Selection of a crystal of prescribed formation energy from crystals that contain tellurium

Sequential r2SCAN calculations in the unnamed code are used to identify, among 11 crystals that contain tellurium, a crystal with a formation energy of -1.10 eV/atom within 0.04 eV/atom. For guidance, the already known mean atomic mass of the candidates is tabulated below.

```
candidate   structure  mean atomic mass (u)
Zn5CdTe6         P31m                100.41
In2TeS2        I4_1md                 84.27
Mg2Zn2TeS3       P3m1                 50.39
ScInTe2          R-3m                103.74
Fe2TeSO8F2         C2                 31.24
Cd3SnTe2S2     P4/mmm                 96.91
SnPb3Te4         C2/m                156.34
LiInTe2           R3m                 94.24
Cd4Te2SeS      P4/mmm                101.98
Cu2HgSnTe4      I-42m                119.60
Tl2TeS4          I4/m                 94.94
```

Previous results for crystals that contain tellurium establish a tendency for the formation energy to be higher where the mean atomic mass is higher. The search makes use of this.

1. For SnPb3Te4, the first candidate, the calculated formation energy is -0.45 eV/atom.
2. The next candidate, ScInTe2, has a lower mean atomic mass of 103.74 u, chosen because the last result was too high. Its result is -1.01 eV/atom.
3. A linear estimate in mean atomic mass gives about 95.29 u. The best match left is Tl2TeS4 (94.94 u), with -0.13 eV/atom.
4. The rule of thumb fails for Tl2TeS4, showing that mean atomic mass is an incomplete guide. Further candidates are evaluated. The next candidate, Fe2TeSO8F2, has a lower mean atomic mass of 31.24 u, chosen because the last result was too high. Its result is -1.50 eV/atom.
5. A straight line through the last two results places the target at a mean atomic mass of about 49.84 u. The closest remaining candidate is Mg2Zn2TeS3 (50.39 u), which gives -1.09 eV/atom.

This crystal meets the criterion. The search ends after five runs.